**Determination of the pressure that yields a prescribed volume per atom in Pt4SiGe (C2/m)**

Calculations with PBEsol in the unnamed code are used to find the pressure for which Pt4SiGe (C2/m) attains a volume per atom of 15.44 Å³, to within 0.02 Å³. The settings considered here are restricted to 0, 1.5, 3 and 6 GPa.

Starting at 0 GPa, the calculation gives 15.85 Å³. It is known that pressure lowers the volume per atom. With the current value too high, the calculation was therefore repeated at 3 GPa, which yielded 15.64 Å³. A linear estimate from the last two runs places the target near 5.9 GPa. The closest setting available is 6 GPa, and it yields 15.44 Å³. The result is therefore sufficiently close to the target of 15.44 Å³, and no further runs were needed.